For SiC (wurtzite), a lattice parameter a of 3.175 Å is targeted, with a tolerance of 0.007 Å. The share of Si replaced by Ge is varied, and each setting is calculated with LDA in GPAW. Only the settings 0, 16.7, 50, 83.3 and 100 % are accessible in the calculations.

The first run, at 16.7 %, gives 3.084 Å.
The value falls short of the target. A second setting, 83.3 %, is tried to see how the result responds. It gives 3.178 Å.
The target was 3.175 Å, and this result lies within the tolerance. The search therefore ends.
The setting for exactly 3.175 Å, interpolated between the runs, is about 81.2 %.